# Matching a set minimum direct gap within crystals of space group R3m

Which of 9 crystals of space group R3m has a minimum direct gap of 0.964 eV, within 0.100 eV? The minimum direct gap is calculated for one candidate at a time with r2SCAN in VASP. The following table gives the known mean atomic mass of every candidate.

```
candidate    mean atomic mass (u)
Sc3ZnGaCdO8                  36.5
Al2In2AsP3                   56.4
AlSbAsN                      59.4
Al2Ga2InSb5                  91.7
Zn3Cd2Te4Se                 101.0
Na4ZnAsP                     37.6
MgS                          28.2
Al3B4N7                      15.9
AlCdSbS                      73.3
```

Trend from earlier results, limited to crystals of space group R3m: higher mean atomic mass, mostly smaller minimum direct gap. Candidates are picked accordingly.

1. First calculated: Al3B4N7, at 4.665 eV.
2. The result exceeds the target. Next is a crystal with a higher mean atomic mass, AlCdSbS (73.3 u), which gives 0.645 eV.
3. Linear estimate: mean atomic mass about 68.7 u. Nearest remaining candidate: AlSbAsN, at 59.4 u. Result: 1.010 eV.

This is the crystal sought, and the search ends.